The aim is to find the pressure at which AlIn3As3P (Pm) has a minimum direct gap of 0.481 eV to within 0.020 eV, using PBE in VASP. Only 0, 1.5, 3, 4.5 and 6 GPa can be used as settings for the runs.

Starting at 0 GPa, we obtain 0.162 eV. Starting from an extreme setting gave a value below the target. That leaves only the settings on one side, and 1.5 GPa comes next, at 0.300 eV. The last two points, joined by a straight line, meet the target at about 3.5 GPa. We used 3 GPa, the nearest setting, which gives 0.425 eV. Since the last step did not go far enough, we went on to 4.5 GPa. It gives 0.540 eV. The search ends without a match. The results for 3 GPa and 4.5 GPa, which are neighbours, bracket 0.481 eV, yet both fall outside the tolerance. 3 GPa comes closest with 0.425 eV. Linear interpolation puts the target at about 3.7 GPa.